**Searching crystals of space group Pm-3m that contain nitrogen for a target Young's modulus**

The task is to find, among 14 crystals of space group Pm-3m that contain nitrogen, one with a Young's modulus of 157.48 GPa, to within 10.00 GPa. Each candidate needs its own PET-OMAD-S calculation in UPET.

Earlier calculations give the formation energy for every candidate. We collect these values in the following table.

\begin{tabular}{lr}
\hline
candidate & formation energy (eV/atom) \\
\hline
Ca3TlN & -0.7263 \\
HfNb3CN3 & -1.2474 \\
Sc3TiN4 & -2.0536 \\
Hf3TiN4 & -1.9267 \\
YAl3N4 & -1.0806 \\
Hf4CN3 & -1.7562 \\
Nb4C3N & -0.7728 \\
Zr4As3N & -1.0092 \\
TiAl3N4 & -1.4000 \\
HfNb3N4 & -1.3677 \\
Lu3ZrN4 & -1.7471 \\
Zr3TiN4 & -1.9211 \\
Sc3HfN4 & -2.1299 \\
Sc3ZrN4 & -2.1108 \\
\hline
\end{tabular}

Earlier results for crystals of space group Pm-3m that contain nitrogen show that a higher formation energy mostly goes with a lower Young's modulus. We use this to choose the next candidate.

The first candidate is Lu3ZrN4, and its Young's modulus comes out as 389.41 GPa.

That is too high, so the next candidate has a higher formation energy: Ca3TlN, with -0.7263 eV/atom. It gives 75.49 GPa.

A straight line through the last two results puts the target at a formation energy of about -0.9929 eV/atom. Of the candidates left, Zr4As3N comes nearest with -1.0092 eV/atom, and it gives 160.41 GPa.

The value is close enough to 157.48 GPa, so this crystal is the answer.